**Screening elemental crystals for a given bulk modulus**

We now ask which of 10 elemental crystals has a bulk modulus of 262 GPa, within 9 GPa. The bulk modulus is calculated with RPBE in SIESTA 5.4.2, one candidate at a time.

The table below summarizes the volume per atom of each candidate, taken from earlier calculations.

```
candidate  structure  volume per atom (Å³)
Si           diamond                20.853
C            diamond                 5.837
Ca               fcc                42.334
Mo               bcc                16.063
Ta               bcc                18.650
Ge           diamond                25.432
Sn           diamond                38.409
Sc               bcc                25.656
Cu               fcc                12.388
Nb               bcc                18.505
```

The choice is guided by what earlier results show for elemental crystals. Within this group, a larger volume per atom mostly comes with a lower bulk modulus. We begin with Sc, which gives 51 GPa. Since the value is too low, the next candidate should have a smaller volume per atom. We take C, with 5.837 Å³, which gives 417 GPa. From a linear estimate based on the last two runs, the target should lie at a volume per atom near 14.230 Å³. The closest candidate left is Mo, with 16.063 Å³. Its result is 257 GPa. The result lies within the tolerance, which makes this the crystal sought. No further candidates need to be checked.